## A survey of crystals that contain zinc for a chosen band gap

Calculations with LDA in GPAW are used to identify which of 12 crystals that contain zinc reaches a band gap of 1.3 eV, within 0.1 eV, by taking the candidates one at a time. It should be kept in mind that the geometries come from a prior relaxation with PBE. For each candidate, the mean atomic mass is known in advance, as shown in the following table.

| candidate | structure | mean atomic mass (u) |
|---|---|---|
| Zn3TeSeS | Cm | 72.5 |
| ZnSnN2 | F-43m | 53.0 |
| ZnCuPd2Ir4B4 | P1 | 96.2 |
| MgZnO2 | R3m | 30.4 |
| Zn2SiGeN4 | Pc | 35.9 |
| MgHfZnSiO6 | R3 | 39.2 |
| MgZnSe2 | P6_3mc | 61.9 |
| KZn4AsO3 | P-6m2 | 47.1 |
| ZnSnTeSe | R3m | 97.7 |
| MgZnTe2 | Pmn2_1 | 86.2 |
| Zn3Te2S | I-4m2 | 80.6 |
| ZnSnO3 | R3c | 46.4 |

Among crystals that contain zinc, a higher mean atomic mass has mostly gone together with a smaller band gap in earlier results, and the search uses this to decide which candidate to try.

We start with MgHfZnSiO6, for which the calculation gives 3.8 eV. Since the value lies above the target, we turn to a crystal with a higher mean atomic mass, namely MgZnTe2 with 86.2 u, and obtain 1.4 eV. This is within the tolerance around the target of 1.3 eV, so the crystal sought has been found.